At which biaxial strain in the (0001) plane does the band gap of InTe (P6_3/mmc) reach 0.50 eV, within 0.02 eV? Calculations with PBE+D3 in SIESTA are used to answer this. Calculations are available at -3.6, -2.4, -1.2 and 0 % and at no other settings.

Starting at 0 % gives a value of 0.17 eV.

The first run was placed at one end of the range of settings, and its result came out too low. Only settings on one side are left to try, so the search moves to −2.4 %, which gives 0.50 eV.

That is close enough to the target of 0.50 eV, so no further run is needed.